From 12 crystals that contain oxygen, a crystal with a bulk modulus of 182.2 GPa, within 5.0 GPa, was sought. Each candidate was calculated individually with PET-OMat-S in UPET.

Previously calculated values of the volume per atom for the candidates are summarised below.

| candidate | structure | volume per atom (Å³) |
|---|---|---|
| K2TaSbO6 | P4/mmm | 13.038 |
| WSeO6 | P2_1 | 13.591 |
| ScAl2RuO6 | R3 | 10.038 |
| La2AlFeO6 | Fm-3m | 11.220 |
| NaTaO3 | cubic perovskite | 12.604 |
| Al2CO | R-3m | 10.149 |
| Al3Fe3S4O4 | R3m | 13.989 |
| Ba2LaNbO6 | Fm-3m | 16.919 |
| KHgCO3F | P-6m2 | 15.547 |
| Li4WO4 | I4/m | 10.732 |
| Co2AuBiO4 | C2/m | 12.316 |
| MgMnPtO4 | Imma | 12.045 |

Earlier results for crystals that contain oxygen had shown a tendency for those with a larger volume per atom to have a lower bulk modulus, and the search made use of this.

Starting with MgMnPtO4, we obtained 130.5 GPa. The next candidate, ScAl2RuO6, was chosen for its smaller volume per atom of 10.038 Å³, because the previous value was too low. It gave 193.5 GPa. According to a linear estimate, the target corresponded to a volume per atom of about 10.398 Å³. The next candidate was Al2CO (10.149 Å³), which gave 183.1 GPa. With this result, the crystal that was looked for had been found.